The question was at which biaxial strain in the (001) plane the maximum zone-centre phonon frequency without LO shift of AlRu (CsCl type) reaches 274.96 cm⁻¹, to within 3.00 cm⁻¹. I've tried to answer it with MACE-MPA-0 calculations in MACE. I should mention that I'm limited to -2.4, -1.2, 0, +1.2 and +2.4 %, and runs at any other setting aren't possible.

To begin with I did a run at 0 % and got 287.15 cm⁻¹.

That is above the target. To see which way the value moves, a second run was needed, and at +2.4 % it gave 264.90 cm⁻¹.

Going by a straight line through the two most recent runs, the target should lie near +1.3 %. I used the nearest available setting, +1.2 %, which gave 276.18 cm⁻¹.

That falls within the tolerance, so no further runs were needed.